The task is to find which of 10 crystals of space group P3m1 that contain carbon has a maximum zone-centre phonon frequency without LO shift of 634.76 cm⁻¹, within 10.00 cm⁻¹. Single-candidate runs with PET-OMat-S in UPET are used.

The mean nearest-neighbour distance of each candidate, known from earlier calculations, is listed below.

```
candidate   mean nearest-neighbour distance (Å)
V4MoAs4C                                 2.4120
Hf2CrCN2                                 2.1727
TaSnPbC                                  2.3277
HfNb2CN2                                 2.2396
Si3Ge5Pb3C                               2.4319
TiVCN                                    2.1068
GePbC2                                   2.0226
TiWSiC3                                  1.9627
SiPbC2                                   2.0012
TiV3SnC3                                 2.0581
```

Among crystals of space group P3m1 that contain carbon, a larger mean nearest-neighbour distance mostly goes with a lower maximum zone-centre phonon frequency without LO shift, according to earlier results. The choice of the next candidate follows this trend.

The search begins with V4MoAs4C, for which the calculated maximum zone-centre phonon frequency without LO shift is 521.56 cm⁻¹.

Too low. Moving to a smaller mean nearest-neighbour distance, TaSnPbC (2.3277 Å) is calculated next and gives 636.27 cm⁻¹.

This is within the tolerance of the target, so this crystal is the one sought.